Target: a lattice parameter a of 4.2344 Å, within 0.0600 Å. Candidates: 14 crystals of the NiAs type. Each is calculated in turn with PBE, using VASP 6.6.1.

Each candidate's mean atomic mass, known in advance, is given below.

| candidate | mean atomic mass (u) |
|---|---|
| AgAu | 152.4 |
| VP | 41.0 |
| TaP | 106.0 |
| CoIr | 125.6 |
| LiAu | 102.0 |
| NiBi | 133.8 |
| ZrSe | 85.1 |
| FeSi | 42.0 |
| SiGe | 50.4 |
| BeS | 20.5 |
| CuBi | 136.3 |
| ZrTe | 109.4 |
| NiSe | 68.8 |
| ZrS | 61.6 |

Guide: among crystals of the NiAs type, earlier results link a higher mean atomic mass with a larger lattice parameter a in most cases. FeSi is calculated first and gives 2.7467 Å. Too low, so next a crystal with a higher mean atomic mass: AgAu, at 152.4 u. It gives 4.2512 Å. The search is over: this is the crystal sought. Total: two runs.